# Screening crystals of three elements by degree of spin polarisation near the Fermi level

We set out to find which of 8 crystals of three elements has a degree of spin polarisation near the Fermi level of 66 %, within 4 %, calculating the degree of spin polarisation near the Fermi level with PBE+U in VASP for one candidate at a time. The geometries entering these calculations come from an earlier relaxation with PBEsol.

For each candidate we already had the mean atomic mass, as shown in the following table.

```
candidate,structure,mean atomic mass (u)
CaFeO2,P4/mmm,32
HoOs2Sn2,I4/mmm,157
Mn2SeO,R-3m,51
TiIn3O6,R3,49
CaCoO2,P4/mmm,33
TiVO4,Cmmm,27
Cr2SeO,R-3m,50
Fe2SeO,R-3m,52
```

The selection was guided by the trend seen earlier for crystals of three elements, in which a higher mean atomic mass mostly comes with a lower degree of spin polarisation near the Fermi level. We began with HoOs2Sn2 and obtained a degree of spin polarisation near the Fermi level of 2 %. Since the value lay below the target, the next candidate was Fe2SeO, which has a lower mean atomic mass of 52 u, and its calculation returned 59 %. From a linear estimate based on the last two results we expected the target near a mean atomic mass of 39 u, so we took CaCoO2, the closest remaining candidate at 33 u, and obtained 67 %. This is the crystal that was sought, so the search ended here after three runs.